Goal: among 11 crystals that contain mercury, a crystal with an effective electron mass of 0.045 mₑ (within 0.010 mₑ). Each candidate was run singly with PBEsol in Quantum ESPRESSO.

The table below records the minimum direct gap of the candidates, taken from earlier calculations.

| candidate | minimum direct gap (eV) |
|---|---|
| Zn3HgTe4 (Amm2) | 0.498 |
| Cs2HgSe2 (Pbam) | 1.933 |
| Cs2HgS (Heusler) | 1.884 |
| KHgTe (C2/m) | 0.534 |
| Mg5Hg2O7 (R-3m) | 1.045 |
| Sr2Ga2HgO6 (R-3m) | 0.579 |
| Be2HgS3 (P3m1) | 1.069 |
| Zn3HgSe4 (Pm) | 0.402 |
| K4HgAs2 (R-3m) | 0.840 |
| Zn5HgS6 (P3m1) | 0.906 |
| Cs2HgTe2 (Pbam) | 1.737 |

Among crystals that contain mercury, a larger minimum direct gap had mostly gone with a larger effective electron mass in earlier results. The search was steered by this.

A first calculation on Cs2HgSe2 gave an effective electron mass of 0.413 mₑ. Result too high. Moved to a smaller minimum direct gap with Zn3HgSe4 (0.402 eV): 0.051 mₑ. That matched the target of 0.045 mₑ within the tolerance, and the search among crystals stopped here.